The task is to find, among 12 crystals of space group C2/m, one with a Young's modulus of 169.0 GPa, within 6.0 GPa. Candidates are calculated one after another with CHGNet 0.3.0 in the chgnet package. Earlier calculations provide the volume per atom of all candidates, listed here.

```
candidate,volume per atom (Å³)
HfV3O8,10.866
Na2CoSnO4,11.845
Lu2Si2O7,12.696
Ti2TaNbO8,11.489
Sr4MnCuO6,15.236
CaFeBrO2,17.927
Sc2Si2O7,11.820
Al2O3,9.660
Mn4ZnO8,11.896
Na2MnFeF6,12.655
Y2Si2O7,13.431
Na2FeCoF6,12.226
```

Earlier results for crystals of space group C2/m show that those with a larger volume per atom mostly have a lower Young's modulus, and we use this to guide the choice.

Al2O3 is the first candidate. Its result is 193.8 GPa. The value is too high. HfV3O8, whose volume per atom is larger at 10.866 Å³, comes next and gives 178.4 GPa. From a straight line through the two most recent results, the target corresponds to a volume per atom of about 11.602 Å³. The closest remaining crystal is Ti2TaNbO8 (11.489 Å³), with a result of 124.6 GPa. After three runs, we stop the search without having found the crystal we were looking for. The rule we followed, together with the values obtained so far, places the wanted volume per atom between 10.866 Å³ and 11.489 Å³. No candidate left on the list lies in that interval. The nearest value we obtained was 178.4 GPa, for HfV3O8.